# The pressure at which SiC (Pnnm) reaches a desired minimum optical phonon frequency

This search asks which pressure gives SiC (Pnnm) a minimum optical phonon frequency of 172.1 cm⁻¹, to within 0.6 cm⁻¹. Each step is a PBEsol calculation in ABINIT. We can compute the crystal only at 0, 4, 8, 12 and 16 GPa.

The search opens at 0 GPa with a result of 179.0 cm⁻¹. No setting lies past the first one, and that first run gives a value that is too high. The search therefore turns to the remaining side and tries 8 GPa, which produces 174.9 cm⁻¹. A linear estimate from the last two results points to about 13.5 GPa. We run the closest setting, 12 GPa, and get 172.2 cm⁻¹. That meets the target of 172.1 cm⁻¹ within the tolerance, so no further runs are needed.